# A crystal with a chosen Debye temperature among crystals that contain lithium

To identify which of 14 crystals that contain lithium has a Debye temperature of 272.5 K within 9.0 K, we calculate the candidates one at a time with PBEsol in VASP 6.6.1. The following table gives the mean atomic mass of each candidate, available before the search.

| candidate | structure | mean atomic mass (u) |
|---|---|---|
| LiSnBO4 | I-4 | 28.64 |
| K2Li2SeS | Imma | 33.85 |
| BaLiP | P6_3/mmc | 58.41 |
| LiAgH2 | R-3m | 29.21 |
| BaLiAs | P-6m2 | 73.06 |
| LiNbCl6 | R-3 | 39.07 |
| LiTl | CsCl type | 105.66 |
| Li2AlRh | F-43m | 35.94 |
| NaLi3I4 | Pm-3m | 68.93 |
| Li2PbO3 | Cmc2_1 | 44.85 |
| RbLiSe | P4/nmm | 57.13 |
| Na2LiN3O6 | Imm2 | 15.91 |
| Li3AgBr4 | Pm-3m | 56.04 |
| LiCdP | half-Heusler | 50.11 |

Earlier results for crystals that contain lithium show that those with a higher mean atomic mass mostly have a lower Debye temperature, and this trend guides the choice among the candidates.

For Li3AgBr4, the first candidate, we obtain a Debye temperature of 226.0 K. Being below the target, this points to a crystal with a lower mean atomic mass, and Li2PbO3, at 44.85 u, yields 278.3 K. This crystal meets the requirement, and no further candidates need checking.